Goal: the biaxial strain in the (0001) plane at which the volume per atom of Zn5CdS6 (P3m1) reaches 20.9 Å³, within 0.1 Å³. Calculations use Stillinger-Weber in LAMMPS 22 Jul 2025. The available settings are -1.5, 0, +1.5 and +3 %. No others can be run.

The first run is at 0 %. It gives 20.6 Å³. Stretching a crystal usually gives it more volume. The value so far is too low. So +1.5 % is tried next. It gives 20.9 Å³. This is close enough. The search is complete after two runs.